**Finding the strain along [010] under uniaxial stress at which Al2Ga2AsP3 (Fmm2) reaches a target mean nearest-neighbour distance**

The aim of this numerical experiment is to find the strain along [010] under uniaxial stress at which the mean nearest-neighbour distance of Al2Ga2AsP3 (Fmm2) reaches 2.391 Å, within 0.001 Å, using PBE calculations in VASP 6.6.1. The setup permits computations at -1, 0, +1 and +2 %, and no further settings are included in the series.

The search opens with a run at 0 %, which gives 2.394 Å. As the current result is too high and stretching a crystal usually moves its atoms apart, the search continues on the side this indicates, with -1 %. That run gives 2.390 Å.

The target of 2.391 Å is thus met within the tolerance, which concludes the search. An interpolation between the calculated points indicates that the value would equal 2.391 Å at roughly -0.75 %.